This search looks through 9 crystals that contain magnesium for a band gap of 3.14 eV, within 0.06 eV. I ran r2SCAN+rVV10 calculations in the unnamed plane-wave code for one candidate after another. I took the structures from an earlier relaxation at the PBE level. I list the candidates with their mean atomic mass, which was available before the search.

```
candidate         mean atomic mass (u)
MgZn2O3 (P2_1/m)                    34
MgZn2O3 (P2/m)                      34
MgBe3O4 (Amm2)                      14
MgZn2O3 (P-3m1)                     34
MgSnBi2O6 (Cm)                      66
MgZnO2 (P3m1)                       30
Mg3CdGe4O8 (Pm)                     38
MgCdTe2 (R3m)                       98
MgMnF4 (P4/mmm)                     26
```

I guide the choice by a trend seen in earlier results for crystals that contain magnesium: those with a higher mean atomic mass mostly have a smaller band gap. I started with MgBe3O4 and obtained 5.89 eV. Since the value exceeds the target, I took MgSnBi2O6, whose mean atomic mass is higher at 66 u. The result was 3.15 eV. For MgSnBi2O6 I obtained 3.15 eV, which meets the target. In total I needed two runs.